At which pressure does the mean nearest-neighbour distance of AlNi (CsCl type) reach 2.4413 Å, within 0.0020 Å? Calculations with r2SCAN in the unnamed code answer this. The available runs use 0, 3, 6, 9 and 12 GPa, and nothing lies in between.

The search begins at 0 GPa, which gives 2.4798 Å. The current result is too high. Since pressure usually brings the atoms closer together, the next run moves to 3 GPa, which gives 2.4662 Å.

Drawing a straight line through the last two results, we expect the target at about 8.5 GPa. The closest setting we can use is 9 GPa, which yields 2.4418 Å. With this value inside the tolerance, no further run is needed.